Here the biaxial strain in the (100) plane is varied until the calculated volume per atom of HfPtSe4 (P2/m) lies within 0.020 Å³ of 23.563 Å³. All runs use r2SCAN+D3(BJ) in the unnamed plane-wave code. Runs are possible only at the following settings: -0.5, 0, +0.5 and +1 %.

At +1 %, the starting point, the result is 23.679 Å³. The latest result is too high. The next setting is taken from the side indicated by the fact that stretching a crystal usually gives it more volume, so the search proceeds to +0.5 %, where the value is 23.553 Å³. The result is within the tolerance, so the workflow accepts it and stops the search.